Target: an electron affinity of 3.11 eV, within 0.07 eV. Candidates: 16 films that contain zinc. Method: r2SCAN in GPAW, one candidate per run. Known values of the band gap, from previous calculations, for all candidates:

| candidate | crystal structure | film | band gap (eV) |
|---|---|---|---|
| MgZnSeS(11-20) | R3m | 8.0 Å | 3.114 |
| ZnHg2Te3(010) | Imm2 | 6.7 Å | 1.344 |
| Zn2TeS(11-20) | R3m | 4.0 Å | 3.149 |
| ZnSn2O3(100) | C2/m | 8.9 Å | 2.201 |
| Zn2CdO3(110) | Cmc2_1 | 10.1 Å | 1.088 |
| ZnCd2TeSe2(11-20) | P3m1 | 6.6 Å | 1.915 |
| V2Zn2O7(110) | C2/m | 5.0 Å | 2.813 |
| ZnBeCdSe3(11-20) | P3m1 | 4.0 Å | 2.947 |
| Zn2BeSe2S(11-20) | P3m1 | 7.6 Å | 3.043 |
| MgZn2Se3(11-20) | P3m1 | 6.1 Å | 2.712 |
| Zn5HgTe6(010) | Cm | 6.5 Å | 1.863 |
| HgZnTe2(11-20) | R3m | 11.1 Å | 1.269 |
| Zn2CdSe3(11-20) | P3m1 | 6.1 Å | 2.177 |
| ZnCdSeS(010) | Pmc2_1 | 21.1 Å | 1.734 |
| ZnPbSeS(10-10) | P6_3mc | 10.2 Å | 1.419 |
| ZnIn2Se4(101) | I-42m | 10.2 Å | 1.438 |

Earlier results for films that contain zinc show that those with a larger band gap mostly have a smaller electron affinity. This guides the choice of candidates.

The calculation for MgZn2Se3(11-20) comes first and yields 3.31 eV.

Above target, so the next candidate is ZnBeCdSe3(11-20), with a larger band gap of 2.947 eV. It gives 3.33 eV.

The result for ZnBeCdSe3(11-20) moved away from the target, against the rule of thumb. The band gap alone does not decide the outcome. The search continues. Since the value is above the target, the search moves to a larger band gap. Zn2TeS(11-20), at 3.149 eV, yields 2.84 eV.

By a linear estimate, the target corresponds to a band gap of about 3.038 eV. Among the remaining crystals, Zn2BeSe2S(11-20) at 3.043 eV is closest. It gives 3.11 eV.

This matches 3.11 eV within the tolerance. The search ends here.